I wanted to find the strain along [11-20] under uniaxial stress at which the uniaxial stress of CoRh (P-3m1) reaches -1.01 GPa, within 0.20 GPa, using SevenNet-0 calculations in SevenNet 0.13.0. The available settings are limited to -1, -0.5, +0.5 and +1 %, and I have no runs at any other value.

Starting point: -1 %, result -2.02 GPa.

So far the result is too low. It is known that more stretching needs more tensile stress. On that basis I continued with +0.5 %, which gave 0.88 GPa.

A straight line through the last two runs reaches the target at about -0.48 %. The nearest available setting is -0.5 %, which gave -0.97 GPa.

The result lies within the tolerance of the target, so no further runs are needed.